This search aims to find which of 8 hafnium-doped crystals that contain oxygen reaches a substitution energy of -0.52 eV, to within 0.04 eV. The calculations use PET-MAD-S 1.6 in UPET 0.3.1, one crystal after another. Each candidate's change in volume per atom has been calculated before, and those values are collected below.

```
candidate,crystal structure,defect,change in volume (%)
Ti3WO8,Cmmm,"Hf-doped, cell of 24 atoms",2.420
K2NbSbO6,P4/mmm,"Hf-doped, cell of 40 atoms",1.363
TiO2,P2_1/c,"Hf-doped, cell of 24 atoms",2.817
SrTi2PbO6,I4mm,"Hf-doped, cell of 30 atoms",2.491
Ba2ZrTaO6,Fm-3m,"Hf-doped, cell of 40 atoms",-0.262
BaSr2Ti3O9,P-3m1,"Hf-doped, cell of 30 atoms",2.594
TaNbO5,P2/m,"Hf-doped, cell of 28 atoms",1.406
ZrWCO,R3m,"Hf-doped, cell of 28 atoms",-0.824
```

Earlier results for hafnium-doped crystals that contain oxygen offer a useful guide: among them, a larger change in volume per atom mostly goes with a lower substitution energy. That pattern shapes the choice of which candidate to try. For Hf-doped ZrWCO, the first crystal tried, the result is -0.20 eV. That is too high, so the next candidate should have a larger change in volume per atom: Hf-doped K2NbSbO6, with 1.363 %. It gives -0.52 eV. With that, the target of -0.52 eV is met within the tolerance, and the search has found its crystal after two runs.